# Finding a crystal with a set ionisation energy among single layers

Goal: find among 12 single layers a crystal whose ionisation energy is 5.755 eV, within 0.100 eV. Each candidate was calculated separately with PBEsol in ABINIT.

Earlier calculations had given the band gap for every candidate, as shown in the following table.

| candidate | band gap (eV) |
|---|---|
| MoTe2 | 1.17 |
| InCl | 2.62 |
| LiBrO4 | 3.32 |
| HfSnS4 | 0.25 |
| GeI2 | 2.03 |
| MgCl2 | 6.03 |
| AlSe | 1.96 |
| SnI2 | 1.95 |
| PbI2 | 2.46 |
| TiO2 | 2.75 |
| Al4PN3 | 1.62 |
| GeBr2 | 2.22 |

We used a trend from earlier results for single layers: those with a larger band gap mostly have a higher ionisation energy.

The search began with GeBr2. Its ionisation energy was 6.375 eV. The value was above the target. We moved to a smaller band gap and took Al4PN3 (1.62 eV), which gave 4.934 eV. The last two results, on a straight line, pointed to a band gap of about 1.96 eV. Among those left, AlSe (1.96 eV) was nearest. Its result was 5.897 eV. Too high. The next candidate, SnI2, had a smaller band gap of 1.95 eV and came out at 5.825 eV. The result was within the tolerance, and the search ended with this crystal.